# Tuning the mean nearest-neighbour distance of Ni4Pt4Si7Ge (Pm) through the biaxial strain in the (001) plane

We vary the biaxial strain in the (001) plane for Ni4Pt4Si7Ge (Pm). The goal is a mean nearest-neighbour distance of 2.354 Å, within 0.001 Å. The calculations use SevenNet-0 in SevenNet 0.13.0. The calculations can be done only at -3.6, -2.4, -1.2 and 0 %.

At 0 %, the first run gives 2.365 Å. The result so far is too high. We know that stretching a crystal usually moves its atoms apart. So the next run uses −1.2 %. It gives 2.362 Å. By a straight line through the last two points, the target lies at about −4.4 %. We run at −3.6 %, the nearest setting. This gives 2.341 Å. The last two runs give a linear estimate of about −2.1 %. The nearest available setting is −2.4 %. There we get 2.354 Å. The value lies within the tolerance. We stop after four runs.